How the share of In replaced by Al is chosen to give InP (zinc blende) a wanted density

At which share of In replaced by Al does the density of InP (zinc blende) come to 4.5 g/cm³, within 0.1 g/cm³? This is found out here by a series of calculations with CHGNet 0.3.0, carried out in the chgnet package. The choice of settings is limited, since a run can be set up only at 0, 25, 50, 75 and 100 %.

First, the calculation is run at 25 %, giving 4.2 g/cm³. The result is too low, but with only one run it is not known which way the setting should be changed. A second run is therefore made at 0 %, and 4.6 g/cm³ is obtained. The result is close enough to the target, 4.5 g/cm³, and no further runs are needed. In total, two runs were made.